# Which share of Au replaced by Pt gives LuZrAu4 (C2/m) the wanted volume per atom

Using SevenNet 0.13.0 with SevenNet-l3i5, we vary the share of Au replaced by Pt for LuZrAu4 (C2/m) until its volume per atom comes to 18.50 Å³, within 0.08 Å³. We can run the calculation at 0, 25, 50, 75 and 100 %, but not at any other setting.

We start at 50 % and obtain 19.10 Å³. The first value is too high, and one point gives no direction. The run at 0 % returns 19.80 Å³.

A straight line through the last two runs reaches the target at about 93 %. The nearest available setting is 100 %, which gives 18.22 Å³. The straight line through the last two results meets the target at roughly 82 %. Running at the nearest setting, 75 %, gives 18.55 Å³. The result is close enough to 18.50 Å³, and no further runs are needed.